Which of 15 crystals of space group R3m has a Debye temperature of 414 K, within 20 K? The Debye temperature was calculated with GFN1-xTB in tblite, one candidate at a time.

The mean nearest-neighbour distance of each candidate is known from earlier calculations and listed below.

| candidate | mean nearest-neighbour distance (Å) |
|---|---|
| Al3Ga2AsP4 | 2.408 |
| In4AsP2N | 2.459 |
| Si5Ge3Sn2 | 2.474 |
| Al5B2As5P2 | 2.253 |
| Si7Ge3 | 2.436 |
| Ge5Sn4Pb | 2.596 |
| GaIn4As2P3 | 2.539 |
| Si6SnC | 2.198 |
| B2PN | 1.698 |
| GaInP2 | 2.452 |
| In5As2P3 | 2.592 |
| In4As3P | 2.610 |
| AlIn6As2P5 | 2.548 |
| B4SbAsP2 | 2.013 |
| Al7As3P4 | 2.387 |

Earlier data on crystals of space group R3m point the way here. Those with a larger mean nearest-neighbour distance mostly show a lower Debye temperature. A first calculation for In5As2P3 yields a Debye temperature of 220 K. That is too low, so a crystal with a smaller mean nearest-neighbour distance comes next: Al3Ga2AsP4, with a mean nearest-neighbour distance of 2.408 Å. It gives 403 K. This crystal meets the target of 414 K and is the one we wanted. The search took two runs.